## Debye temperature across crystals that contain gallium: search for a target value

Among 11 crystals that contain gallium, we look for a Debye temperature of 253.10 K, to within 10.00 K, running MACE-MPA-0 in MACE for one candidate after another. Already known for every candidate is its mean atomic mass, given here.

| candidate | structure | mean atomic mass (u) |
|---|---|---|
| AlGa2InSb4 | Pmm2 | 96.0 |
| Al3Ga2InAs6 | P31m | 65.4 |
| Al2Ga2SbN3 | Pm | 44.6 |
| GaIn5As5P | P3m1 | 87.5 |
| Mg3Zn3Al3GaO12 | Cm | 27.8 |
| Al2Ga4Sb2AsP3 | Cm | 62.0 |
| Ga3Fe3N4Cl4 | Imm2 | 41.0 |
| AlGa2SbAs2 | P3m1 | 73.0 |
| Lu2ScGaS6 | P-6m2 | 65.7 |
| GaIn4As2P3 | R3m | 77.2 |
| GaB3P4 | P-43m | 28.3 |

Guiding the choice is a trend from earlier results for crystals that contain gallium: those with a higher mean atomic mass mostly have a lower Debye temperature. The first candidate is GaIn5As5P, and its Debye temperature comes out as 227.94 K. That is too low, so a crystal with a lower mean atomic mass is next: GaIn4As2P3, whose mean atomic mass is 77.2 u. It gives 257.62 K. This crystal is the one sought, matching 253.10 K. The search ends after two runs.